**Finding the biaxial strain in the (0001) plane that gives In6PN5 (P3m1) a target volume per atom**

Calculations with r2SCAN, done in VASP, are used to find the biaxial strain in the (0001) plane at which the volume per atom of In6PN5 (P3m1) comes to 16.700 Å³, within a tolerance of 0.030 Å³. For reference, the available settings are -1.6, -0.8, 0, +0.8 and +1.6 %, and no others.

Starting at 0 %, the calculation gives 17.060 Å³. It is known that stretching a crystal usually gives it more volume. With the current value too high, the next setting to try is −0.8 %, which yields 16.889 Å³.

A linear estimate based on the two most recent runs points to about −1.68 %. Running at the nearest setting, −1.6 %, gives 16.713 Å³. This falls within the tolerance, so the search is complete.